**Reaching a wanted minimum direct gap in GaN (wurtzite): a scan of the pressure**

Calculations with LDA in CP2K are used to find the pressure at which GaN (wurtzite) has a minimum direct gap of 2.25 eV, to within 0.01 eV. At settings other than 0, 3, 6 and 9 GPa, no runs could be done.

The first run, at 0 GPa, gives 1.97 eV. With the first run at the limit of the range and its value too low, only the settings on the far side were left to try. 6 GPa came next and gave 2.17 eV. A linear estimate based on the last two runs points to about 8.4 GPa. We therefore run at 9 GPa, the closest available setting, and obtain 2.26 eV. This is within the tolerance, so the search ended after three runs.